Search among films with (110) faces that contain fluorine for a target ionisation energy

Among 12 films with (110) faces that contain fluorine, one with an ionisation energy of 5.723 eV (tolerance 0.100 eV) is sought. Each candidate is calculated in turn at the r2SCAN level in VASP. Values of band gap for each candidate, from earlier calculations, are listed below.

\begin{tabular}{lrrr}
\hline
candidate & crystal structure & film & band gap (eV) \\
\hline
Rb2SiF6(110) & Fm-3m & 6.1 Å & 7.662 \\
Cs2PtH3F3(110) & Fmm2 & 12.4 Å & 2.898 \\
Cs2SiF6(110) & Fm-3m & 9.4 Å & 7.421 \\
Li2VO2F(110) & C2/m & 7.9 Å & 0.638 \\
Rb2NaCoF6(110) & Fm-3m & 6.1 Å & 1.026 \\
K2SiF6(110) & Fm-3m & 8.6 Å & 7.889 \\
CsKF2(110) & P4/mmm & 5.7 Å & 5.093 \\
RbNaF2(110) & P4/mmm & 7.9 Å & 5.217 \\
K2NaAlF6(110) & Fm-3m & 11.5 Å & 6.432 \\
Cs2YAgF6(110) & Fm-3m & 13.3 Å & 3.064 \\
Cs3AlF6(110) & Fm-3m & 9.8 Å & 5.748 \\
NaF(110) & rock salt & 11.3 Å & 5.827 \\
\hline
\end{tabular}

For films with (110) faces that contain fluorine, earlier results indicate that a larger band gap mostly goes with a higher ionisation energy. The next candidate is chosen on this basis.

1. The search starts with NaF(110), which gives 6.572 eV.
2. Too high. Moving to a smaller band gap, the next run is CsKF2(110) (band gap 5.093 eV), with a result of 5.451 eV.
3. A linear estimate from the last two results gives a band gap of roughly 5.271 eV. The closest remaining candidate is RbNaF2(110) (5.217 eV), with a result of 5.760 eV.

This meets the target of 5.723 eV, so the search ends with this crystal after three runs.